The task is to find, among 12 magnesium vacancies, a crystal with a defect formation energy of 0.9 eV, give or take 0.2 eV. Calculations with MACE-MPA-0, carried out in MACE, are made for one candidate after another. The table below lists, for each candidate, the outward shift of the neighbours obtained in earlier calculations.

| candidate | crystal structure | defect | mean outward shift of neighbours (Å) |
|---|---|---|---|
| Mg5ZnO6 | C2/m | Mg vacancy (site 1 of 3), cell of 23 atoms | 0.1 |
| MgTi2GeO6 | R3 | Mg vacancy, cell of 39 atoms | 0.1 |
| MgSiAs2 | I-42d | Mg vacancy, cell of 31 atoms | -0.3 |
| Li2MgPb | Heusler | Mg vacancy, cell of 31 atoms | -0.2 |
| LiMgBi | half-Heusler | Mg vacancy, cell of 23 atoms | -0.1 |
| Y2MgGe2 | P4/mbm | Mg vacancy, cell of 29 atoms | 0.0 |
| MgPbC2N4 | C2/m | Mg vacancy, cell of 31 atoms | 0.3 |
| Mg4SiGeO8 | Ima2 | Mg vacancy (site 3 of 4), cell of 27 atoms | 0.1 |
| Mg14HfSn | Amm2 | Mg vacancy (site 5 of 7), cell of 31 atoms | 0.0 |
| Mg6SbAs3 | Cm | Mg vacancy (site 1 of 6), cell of 29 atoms | 0.1 |
| MgGa2GeN4 | I-4 | Mg vacancy, cell of 39 atoms | 0.1 |
| MgZnSe2 | P3m1 | Mg vacancy, cell of 35 atoms | -0.2 |

Earlier results for magnesium vacancies show that those with a larger outward shift of the neighbours mostly have a higher defect formation energy as well. This trend guides the choice of which candidate to try next.

The search begins with the Mg vacancy in Li2MgPb, which yields 0.2 eV.

Since the value lies below the target, we turn to a crystal with a larger outward shift of the neighbours, namely the Mg vacancy in LiMgBi with -0.1 Å, and obtain 1.0 eV.

This is within the tolerance around the target of 0.9 eV, so the crystal sought has been found.